## CaZrAl2O6 (R32): adjusting pressure to reach a set lattice parameter a

We looked for the pressure at which CaZrAl2O6 (R32) has a lattice parameter a of 5.209 Å, to within 0.001 Å, using rigid-ion Morse in LAMMPS. Calculations could be set up at 0, 1.5, 3 and 4.5 GPa and at no other settings.

Starting at 0 GPa, we obtained 5.228 Å. Because pressure usually shortens the lattice parameters and the last result was too high, the next setting followed directly: 3 GPa. Its run gave 5.208 Å. This was close enough to 5.209 Å, which ended the search after two runs.